## Steering SiGe (CsCl type) towards a target shortest interatomic distance through the pressure

We set out to find which pressure gives SiGe (CsCl type) a shortest interatomic distance of 2.813 Å, within 0.002 Å, by calculating with PBE in the unnamed plane-wave code. Any answer has to come from a short list, since runs are available at -2, -1, 0, 0.3, 1.5, 3, 5 and 10 GPa and nowhere in between.

At 3 GPa, the starting point, the result is 2.780 Å. At this point the value is too low. It is well established that pressure usually brings the atoms closer together, so −1 GPa is the sensible next step. It gives 2.830 Å. A straight line through the last two runs reaches the target at about 0.36 GPa. The nearest available setting is 0.3 GPa, which gives 2.812 Å. That is within the tolerance, so the search stops here.